### Screening of crystals of space group Pmm2 that contain oxygen for a given effective electron mass

Calculations with PBE in Quantum ESPRESSO 7.5 were used to find which of 11 crystals of space group Pmm2 that contain oxygen has an effective electron mass of 0.770 mₑ, within 0.020 mₑ. We calculated one candidate at a time.

For each candidate, the band gap has been calculated previously. The values are collected below.

```
candidate    band gap (eV)
Ba2SrZr3O9            3.20
KLiTa2O6              2.22
KLaZr2O6              3.32
LaNbPb2O6             2.00
TiGe2SnO6             1.75
NaAgGeO3              0.46
ZrHf2SiO8             1.70
BaZr2PbO6             3.36
Zr3HfO8               4.14
KHf2BiO6              3.20
CsRbNa4B2O6           3.05
```

Among crystals of space group Pmm2 that contain oxygen, a larger band gap mostly goes with a larger effective electron mass, according to earlier results. We use this to guide the search.

ZrHf2SiO8 was calculated first and gave an effective electron mass of 0.409 mₑ. To raise the result, the next candidate needed a larger band gap. CsRbNa4B2O6, with 3.05 eV, gave 0.446 mₑ. The last result fell short of the target. We therefore moved to a larger band gap and calculated Zr3HfO8 (4.14 eV), obtaining 0.854 mₑ. The last result exceeded the target. We therefore moved to a smaller band gap and calculated KLaZr2O6 (3.32 eV), obtaining 0.777 mₑ. It is therefore the crystal that was looked for. The search required four runs.